Which of 13 crystals that contain bismuth reaches a band gap of 2.273 eV, within 0.100 eV? To answer this, the band gap is computed with LDA in GPAW for one candidate at a time. The structures used here were relaxed beforehand with r2SCAN, a separate method from the one used for the properties.

Already known for every candidate, the mean atomic mass is given in the following table.

| candidate | structure | mean atomic mass (u) |
|---|---|---|
| NaTi2BiO6 | P4mm | 42.4 |
| NaTi2BiO6 | C2/m | 42.4 |
| BiPO4 | Cmcm | 50.7 |
| In2Co3Bi2 | C2/m | 117.8 |
| Ag3BiS3 | R3c | 89.8 |
| Bi2TeO6 | Cmce | 71.3 |
| NaTi2BiO6 | P4/mmm | 42.4 |
| BiO2 | I4_1/amd | 80.3 |
| LaAl2BiO6 | Imm2 | 49.8 |
| AlGaInBiSb4 | I-4 | 113.4 |
| Ni6Sn2BiSb | Pmm2 | 92.0 |
| BaCaPd4Bi4 | I4/mmm | 143.9 |
| CuBiSe2 | R-3m | 107.6 |

Among crystals that contain bismuth, earlier results show that those with a higher mean atomic mass mostly have a smaller band gap. This guides the choice of the next candidate. The search starts with BiO2, and the calculation gives 0.000 eV. The result falls short of the target, so the search moves to NaTi2BiO6 (P4mm), whose mean atomic mass of 42.4 u is lower. It gives 2.331 eV. Since the result lies within the tolerance around the target of 2.273 eV, this crystal is the one sought, and the search is complete.